Among 15 crystals that contain nickel, one with an elastic constant C12 of 169 GPa, within 5 GPa, is sought. The elastic constant C12 is obtained with LDA in GPAW, one candidate per run.

Earlier calculations give the formation energy for every candidate, as shown in the following table.

```
candidate     structure  formation energy (eV/atom)
NiW3         Cu3Au type                       0.149
Ni3Ru        Cu3Au type                       0.147
HfNiSi     half-Heusler                      -0.881
MgNi2Sn         Heusler                      -0.325
VGaNi2          Heusler                      -0.328
Ga2NiRu          P4/mmm                      -0.400
NiCu2Hg          P4/mmm                       0.061
HfNi2       cubic Laves                      -0.525
Ni3Sn        Cu3Au type                      -0.243
Al2NiCu         Heusler                      -0.475
Cd3Ni        Cu3Au type                       0.049
Y2Ni2SiTe           R3m                      -0.890
TiNiSi     half-Heusler                      -0.852
NiCu2Ag          P4/mmm                       0.125
TiNi2Sn         Heusler                      -0.511
```

In earlier results for crystals that contain nickel, the formation energy and the elastic constant C12 mostly rise together: a higher formation energy comes with a higher elastic constant C12. This is used to select candidates.

The first candidate is NiCu2Ag, with an elastic constant C12 of 156 GPa. The result is too low, so the next candidate has a higher formation energy: NiW3, at 0.149 eV/atom. It gives 284 GPa. Since the value is above the target, a crystal with a lower formation energy is chosen next. This is Ni3Ru (0.147 eV/atom), which gives 234 GPa. The search ends without a match. Judging from the results so far and the rule guiding the search, the wanted crystal should have a formation energy between 0.125 eV/atom and 0.147 eV/atom, but none of the remaining candidates falls in that range. The closest result was that of NiCu2Ag, at 156 GPa.